# Target minimum direct gap for AlInO3 (R3m): a scan over biaxial strain in the (10-10) plane

The target is a minimum direct gap of 2.98 eV for AlInO3 (R3m), with a tolerance of 0.01 eV. The setting varied is the biaxial strain in the (10-10) plane. Each run uses r2SCAN+rVV10 in VASP 6.6.1. Before these calculations, all structures had been relaxed with PBE. Calculations could be carried out at -2.25, -1.5, -0.75 and 0 % and at no other settings.

At -1.5 %, the calculation yields 2.93 eV. The value is too low. A single run cannot show the trend, so we also run at -0.75 %. That gives 2.88 eV. The last two runs suggest, on a straight line, a setting of about -2.25 %. The closest available choice is -2.25 %, which gives 2.98 eV. The tolerance is met, and the search stops after three runs.